### Search among crystals that contain nitrogen for a specified band gap

A crystal with a band gap of 6.72 eV, within a tolerance of 0.10 eV, is sought among 9 crystals that contain nitrogen. Calculations are performed one crystal at a time, with B3LYP in VASP. These calculations start from structures relaxed with a different method, LDA. The candidates and their previously known mean atomic masses are as follows.

| candidate | mean atomic mass (u) |
|---|---|
| Si2GeN4 (P1) | 26.4 |
| HfSi5N8 (I-4) | 30.8 |
| Si3N4 (P31c) | 20.0 |
| HfSi2N4 (R3m) | 41.5 |
| Zr2SiN4 (Pm) | 38.1 |
| HfSi4GeN8 (R3m) | 34.0 |
| ZrSi5N8 (I-4) | 24.6 |
| Si5GeN8 (I-4) | 23.2 |
| ZnGeN2 (R3m) | 41.5 |

Among crystals that contain nitrogen, a higher mean atomic mass has mostly been found together with a smaller band gap in earlier results, and the search is guided accordingly.

A first calculation for Zr2SiN4 gave a band gap of 3.39 eV. To bring the value up, the next pick had a lower mean atomic mass. It was Si5GeN8, whose mean atomic mass was 23.2 u, and the result was 5.72 eV. Being below the target, the result points to a lower mean atomic mass. For Si3N4 (mean atomic mass 20.0 u), the calculation gave 6.74 eV. This crystal reproduces 6.72 eV within the tolerance and is therefore the one that was looked for.